**Finding the right share of S replaced by Se for a chosen Young's modulus in BaS (rock salt)**

The aim is to find the share of S replaced by Se that gives BaS (rock salt) a Young's modulus of 53.8 GPa, within 0.4 GPa. This is worked out with a series of calculations using PBE in GPAW 26.7.0. Runs are possible at 0, 50, 75 and 100 %, and at no other settings.

At 75 %, the first calculation comes out at 55.8 GPa. It is too high so far, but one run alone cannot tell us which way to move. A second run at 50 % gives 57.8 GPa. A linear estimate from the last two runs points to about 100 %. The nearest setting we can use is 100 %, and it gives 53.9 GPa. The run at 100 %, with 53.9 GPa, meets the target, and the search ends after three runs.